# Worked exercise: screening crystals of space group P4/mmm for a given effective hole mass

We searched among 11 crystals of space group P4/mmm for one with an effective hole mass of 0.419 mₑ, within 0.050 mₑ, calculating the effective hole mass of one candidate at a time with PBEsol in GPAW 26.7.0.

Each candidate's minimum direct gap had been calculated earlier. The values were as follows.

```
candidate,minimum direct gap (eV)
HfSn3O6,1.748
ScPb2SbO6,2.153
CaTaNO2,0.357
CsRbPb2F6,2.612
TaPbNO2,0.500
K2CdPbCl6,2.252
Sr2ScTaO6,1.414
Rb3I2Br,3.541
NaYSn2O6,2.376
Cs2SnPbI6,0.546
NaInICl,0.759
```

Earlier data on crystals of space group P4/mmm showed a larger minimum direct gap mostly paired with a larger effective hole mass. The next candidate was chosen with this in mind. We began with ScPb2SbO6 and obtained 0.576 mₑ. The last value exceeded the target, so HfSn3O6, with its smaller minimum direct gap of 1.748 eV, was calculated next, giving 0.401 mₑ. The result was within the tolerance of the target, which identified this crystal as the one sought.